Calculations with PET-OMAD-S+D3(BJ), performed in UPET 0.3.1, are used to determine the strain along [001] under uniaxial stress at which the volume per atom of Mg2Cd2Te3Se (Cm) equals 30.82 Å³ to within 0.01 Å³. Calculations are available only at the following settings: -1.6, -0.8, 0 and +0.8 %.

The first run, at −0.8 %, gives 30.75 Å³. The result up to this point is too low. Given that stretching a crystal usually gives it more volume, the setting 0 % is examined next. It gives 30.82 Å³. This is within the tolerance around the target, and no further runs are needed. The search required two runs in total.